The biaxial strain in the (001) plane at which the volume per atom of Ca4SbPO (I4mm) reaches 24.0 Å³, within 0.1 Å³, is sought. It is determined by calculations with PBE+D3(BJ) in CP2K. The available settings are restricted to -0.8, 0, +0.8 and +1.6 %.

A first calculation is made at 0 %, with the result 23.4 Å³.

Because stretching a crystal usually gives it more volume, a value that is too low indicates on which side the search should continue. Accordingly, +0.8 % is tried next, and 23.7 Å³ is obtained.

The last two runs, joined by a straight line, put the target at roughly +1.60 %. The run is made at +1.6 %, the nearest available setting, and gives 24.0 Å³.

The target of 24.0 Å³ is thus reached at +1.6 %, with 24.0 Å³.

The calculations referred to above are collected in the table that follows, listed in sequence.

| strain (%) | volume per atom (Å³) |
|---|---|
| 0 | 23.4 |
| 0.8 | 23.7 |
| 1.6 | 24.0 |